### Finding the biaxial strain in the (0001) plane at which LiAlO2 (R-3m) reaches a target minimum direct gap

The goal is a minimum direct gap of 6.316 eV for LiAlO2 (R-3m), within 0.040 eV, by adjusting the biaxial strain in the (0001) plane. The runs below were done with PBE+D3(BJ) in Quantum ESPRESSO. The set of settings is fixed at -1, 0, +1 and +2 %, and runs outside that set are not possible.

I started at 0 %, which gives 6.615 eV.

That is too high, and from one run alone it is not clear which way to go, so a second run is made at -1 %. It gives 6.803 eV.

Drawing a straight line through the last two points puts the target near +1.6 %. I used +2 %, the closest available setting, and got 6.022 eV.

The linear estimate from the last two runs is about +0.9 %. The nearest setting I can use is +1 %, and it gives 6.315 eV.

This is within tolerance. The answer is +1 %, with 6.315 eV against the target of 6.316 eV, found in four runs.